Finding a target electron affinity among films with (11-20) faces that contain iodine

Among 9 films with (11-20) faces that contain iodine, the search looks for one with an electron affinity of 3.995 eV (within 0.080 eV). Each candidate is calculated separately with PBEsol in GPAW. Previous calculations provide the mean nearest-neighbour distance of each candidate. They are summarised in the table below.

```
candidate	crystal structure	film	mean nearest-neighbour distance (Å)
KNaI2(11-20)	R-3m	4.7 Å	3.11
Tl3IBr2(11-20)	P-6m2	4.5 Å	3.08
Mg2AsI(11-20)	R3m	11.0 Å	2.59
Zn2AsI(11-20)	P3m1	8.3 Å	2.44
LuCuIN(11-20)	P3m1	5.6 Å	2.10
BaSrPI(11-20)	R3m	9.2 Å	3.04
MgZnPI(11-20)	P3m1	8.5 Å	2.40
Cd2PI(11-20)	P3m1	10.9 Å	2.56
SrZrPI(11-20)	R3m	8.1 Å	2.71
```

Within films with (11-20) faces that contain iodine, previous results show an opposite trend between the two properties: as the mean nearest-neighbour distance increases, the electron affinity mostly decreases. The next candidate is chosen with this in mind. First, Zn2AsI(11-20) is calculated. Its electron affinity is 3.622 eV. Too low, so the next choice is MgZnPI(11-20), whose mean nearest-neighbour distance is smaller (2.40 Å). The result is 4.008 eV. With this result the search is complete. It took two runs in total.